## Finding the pressure that gives H17C20N2ClO4 (P1) the wanted band gap

The band gap of H17C20N2ClO4 (P1) depends on the pressure. Target: 2.858 eV, tolerance 0.010 eV. Each run is an LDA calculation in CP2K 2026.2. Geometry relaxation was done with a different method, rVV10, before these calculations. The run grid is fixed at 0, 1.5, 3 and 4.5 GPa. Points between these settings cannot be run.

Run 1 at 0 GPa gives 3.107 eV.

The first run used a setting at the end of the range. Its result was too high. Only settings on one side remain. The next run uses 1.5 GPa. It gives 2.970 eV.

The last two points, joined by a straight line, hit the target near 2.7 GPa. Next run: 3 GPa. Result: 2.897 eV.

By a straight line through the last two results, the target lies at about 3.8 GPa. Closest setting: 4.5 GPa. It gives 2.859 eV.

That meets the target of 2.858 eV within the tolerance. No further runs are needed.